The goal is a mean nearest-neighbour distance of 2.4495 Å for CdNiSe2 (R3m), give or take 0.0009 Å. The question is what biaxial strain in the (0001) plane gets there. We use PBE calculations in VASP to find out. Runs were possible at a fixed set of settings only. These were -0.8, 0, +0.8 and +1.6 %.

At 0 %, the calculation gives 2.4372 Å. The current value is too low. Here the physics helps, since stretching a crystal usually moves its atoms apart. The next setting is therefore +0.8 %. It gives 2.4430 Å. A linear estimate from the last two results points to about +1.70 %. We run the closest setting, +1.6 %, and get 2.4489 Å. The value is within the tolerance. No further runs are needed.